## Setting the band gap of AlP (zinc blende) through the pressure

Search over pressure for AlP (zinc blende), target band gap 1.865 eV within 0.005 eV, using r2SCAN+D3(BJ) in GPAW. Choice of setting is restricted to 0, 1.5, 3 and 6 GPa.

The first setting, 6 GPa, gives 1.813 eV. Since the first run already sat at an end of the range and came out too low, the search can only move the other way. 3 GPa gives 1.866 eV. That meets the target of 1.865 eV within tolerance after two runs. Search complete.